We look for the pressure that brings the lattice parameter c of Li2AlCuAs2 (R3m) to 20.0213 Å, allowing a tolerance of 0.0400 Å. The calculations use PBEsol in VASP. Calculations are available only at 0, 2.5, 5 and 10 GPa, so the answer has to be one of these settings.

Starting at 5 GPa, we find 19.8214 Å.

The value so far is too low. Since pressure usually shortens the lattice parameters, the next setting to try is 2.5 GPa, which gives 20.0411 Å.

Since this is within the tolerance of the target value, the search is complete after two runs.

Interpolation between the calculated points puts the setting for exactly 20.0213 Å at about 2.73 GPa.